**Determination of the pressure required for a target minimum direct gap in MgAlInO4 (R3m)**

The pressure at which the minimum direct gap of MgAlInO4 (R3m) reaches 2.76 eV, within 0.01 eV, was determined from PBEsol calculations performed with FLEUR MaX-R8.1. Prior to these calculations, all structures were relaxed at the PBE level. The available settings are restricted to 0, 1.5, 3 and 4.5 GPa.

The search was started at 1.5 GPa, where 2.65 eV was found.

A second run at 0 GPa was made to determine the direction, since the first value was too low. It yielded 2.59 eV.

A straight line through the last two runs reaches the target at about 4.2 GPa. The nearest available setting, 4.5 GPa, gave 2.76 eV.

The target of 2.76 eV is thus met within the tolerance, and the search was concluded after three runs.